**Screening crystals with the antifluorite structure by elastic constant C11**

Which of 14 crystals with the antifluorite structure has an elastic constant C11 of 144 GPa, within 7 GPa? The elastic constant C11 is calculated for one candidate at a time with MACE-MPA-0 in MACE. The table below lists the volume per atom for each candidate. These values come from earlier calculations.

```
candidate,volume per atom (Å³)
V2Ni,14.601
Rh2As,15.537
Mg2Si,21.267
Ti2Pt,19.013
Cd2Pt,22.297
Pd2Si,15.696
Li2Se,18.451
Li2Te,23.048
Li2S,15.680
Mg2Ge,21.710
Li2O,8.449
Pt2Si,15.613
Al2Co,14.817
Al2Ir,17.018
```

To decide which candidate to try, we use what is known about crystals with the antifluorite structure. Earlier results show that those with a larger volume per atom mostly have a lower elastic constant C11.

We start with Rh2As, which gives 357 GPa.

To lower the result, we choose a larger volume per atom. The candidate Li2Te (23.048 Å³) gives 47 GPa.

From the last two results, a straight line points to a volume per atom near 20.698 Å³. Mg2Si is nearest among those left, with 21.267 Å³, and gives 99 GPa.

Linear estimate from the last two results: volume per atom about 19.726 Å³. The nearest remaining candidate, Ti2Pt at 19.013 Å³, gives 146 GPa.

This result is within the tolerance, so this is the crystal being sought.